My target is a minimum optical phonon frequency of 125.6 cm⁻¹ for SrGaSiH (P3m1), with a tolerance of 0.9 cm⁻¹. I vary the biaxial strain in the (10-10) plane and calculate each setting with PBEsol in VASP. I have set up calculations at -2.4, -1.2, 0, +1.2 and +2.4 % only. Settings between these values are not possible.

My first calculation was at -2.4 %. The result is 138.4 cm⁻¹. Since the first value, taken at one end of the available settings, was too high, the remaining candidates all lie on a single side. Next comes 0 %, and it gives 130.7 cm⁻¹. A straight line through the last two runs reaches the target at about +1.6 %. The nearest available setting is +1.2 %, which gives 125.2 cm⁻¹. Since this is within the tolerance, no further runs were needed.